The goal is a lattice parameter a of 9.87 Å for Al5AgS8 (F-43m), with a tolerance of 0.02 Å. We vary the pressure and calculate each case with PBE+D3(BJ) in VASP 6.6.1. Not every setting can be computed. The runs are limited to 0, 3, 6, 9 and 12 GPa.

At 0 GPa, the starting point, the value comes out as 10.06 Å. Here the result is too high. Since pressure usually shortens the lattice parameters, we can tell where to look rather than guess. The next run uses 6 GPa, and it yields 9.87 Å. We are now within the tolerance, and the search is complete.